At what share of Th replaced by Sc does the volume per atom of ThAs (rock salt) reach 27.2 Å³, to within 0.3 Å³? Calculations with r2SCAN in the unnamed code answer the question. Only certain settings are open to the calculations here, namely 0, 25, 50, 75 and 100 %.

Starting at 75 %, we obtain 22.9 Å³. That is too low, and a single run does not show which way to go, so a second is made at 100 %. It gives 20.5 Å³. Drawing a straight line through the two most recent results puts the target near 30 %. We run at 25 %, the closest setting on offer, and get 26.1 Å³. The linear estimate from the two latest runs is about 10 %. Running at 0 %, the nearest possible setting, gives 27.2 Å³. That is within the tolerance, so the search stops here.